We look for the biaxial strain in the (001) plane that gives Si3Ge (P-4m2) a band gap of 0.367 eV, within 0.010 eV. Each run is an r2SCAN calculation in VASP. Runs were possible at a fixed set of settings only. These were -2.4, -1.6, -0.8 and 0 %.

The first run is at 0 %. It gives 0.558 eV. The first run sat at one end of the range of settings, and its value was too high. That leaves only settings on one side. The next run uses -1.6 %. It gives 0.366 eV. This is close enough to the target of 0.367 eV. The search stops after two runs. To hit 0.367 eV exactly, the setting would be roughly -1.592 %, judging by interpolation between the runs.